This search covers 10 crystals that contain tin. We seek a linear thermal expansion coefficient at 300 K of 6 ×10⁻⁶/K within 1 ×10⁻⁶/K. Each candidate is calculated in turn with PET-OMAD-S in UPET 0.3.1. Earlier calculations give the formation energy of each candidate:

```
candidate	structure	formation energy (eV/atom)
Nb6SnSb	Pm-3	-0.2765
AuPdSn	I4/mmm	-0.3203
SiSn	zinc blende	0.1398
ZnSnSb2	I-42d	-0.0214
Nb6IrSn	Pm-3	-0.2882
SnC	zinc blende	0.7560
K2HgSnTe4	I-42m	-0.5521
PtSn	NiAs type	-0.5928
LiMgPtSn	F-43m	-0.6850
LiAlSn	half-Heusler	-0.1862
```

Earlier results for crystals that contain tin show that a higher formation energy mostly goes with a smaller linear thermal expansion coefficient at 300 K. This guides the choice.

A first calculation, for AuPdSn, gives 17 ×10⁻⁶/K. Too high, so a crystal with a higher formation energy is tried: SiSn, at 0.1398 eV/atom, which gives 5 ×10⁻⁶/K. This is the crystal sought. In total, two runs were made.